The question: at which strain along [0001] under uniaxial stress does the uniaxial stress of Zr2HfNb2N5 (R3m) reach 2.799 GPa, within 0.300 GPa? Calculations with PBE in the unnamed plane-wave code answer it. Only the settings -1, -0.5, +0.5 and +1 % are open to us.

The starting point is -1 %. There the value is -2.827 GPa. At this point the value is too low. A known fact helps here: more stretching needs more tensile stress. It points the search toward -0.5 %. The value for -0.5 % is -1.427 GPa.

Draw a straight line through the last two results. It meets the target near +1.01 %. We run the nearest setting, +1 %, and get 2.891 GPa. This meets the target within the tolerance. The search took three runs.